At which shear strain ε_xy does KTaO3 (cubic perovskite) have an energy above the undeformed crystal of 2.6 meV/atom, within 0.3 meV/atom? We answer this question with LDA calculations in the unnamed plane-wave code. We can only run the calculations at +0.33, +0.67, +1, +1.33, +1.67 and +2 %.

We start at +0.67 % and obtain 0.7 meV/atom. So far the result is too low. We know that the energy rises as the crystal is deformed further. This points to +1 %, which yields 1.6 meV/atom. The last change helps but falls short, so the next run goes further, to +1.67 %. It yields 4.4 meV/atom. The target lies between the results at +1 % and +1.67 %, so we run next at +1.33 %, between the two. This gives 2.8 meV/atom. Since the value is within the tolerance, the search ends.